On the biaxial strain in the (001) plane required for a given density of YSc4AlN6 (P4mm)

To find the biaxial strain in the (001) plane at which YSc4AlN6 (P4mm) has a density of 4.50 g/cm³ (within 0.01 g/cm³), I ran a series of PBEsol calculations in Quantum ESPRESSO. Please keep in mind that only -2, -1, 0, +1 and +2 % can be computed. Intermediate settings are not accessible.

At 0 %, the calculation gives 4.61 g/cm³. Because stretching a crystal usually lowers its density, and the current value is too high, the appropriate next step is +1 %. The run there gives 4.56 g/cm³. Linearly, the target would be reached at about +2.2 %. The nearest setting available is +2 %, and it yields 4.49 g/cm³. With the result inside the tolerance, the search stops at this point.